Which of 12 crystals with the spinel structure has a lattice parameter a of 11.351 Å, within 0.100 Å? The lattice parameter a is calculated with SevenNet-l3i5 in SevenNet, one candidate at a time.

Each candidate with its known mean atomic mass:

| candidate | mean atomic mass (u) |
|---|---|
| ZnAl2O4 | 26.19 |
| Mg2SiO4 | 20.10 |
| MgGa2O4 | 32.54 |
| Sc2MnSe4 | 65.82 |
| ZnIn2Se4 | 87.27 |
| MgCr2Se4 | 63.45 |
| CaRh2O4 | 44.27 |
| Cr2FeS4 | 41.15 |
| Mn2NiS4 | 42.40 |
| MgIn2O4 | 45.42 |
| Lu2HgS4 | 96.97 |
| CdRh2O4 | 54.60 |

Within crystals with the spinel structure, earlier data link a higher mean atomic mass with a larger lattice parameter a in most cases. This guides the choice, and the rule is not applied beyond crystals with the spinel structure.

Starting with ZnAl2O4, the calculated lattice parameter a is 8.177 Å. The next candidate, ZnIn2Se4, has a higher mean atomic mass of 87.27 u and gives 11.310 Å. The value lies within the tolerance, so this crystal is the answer to the search.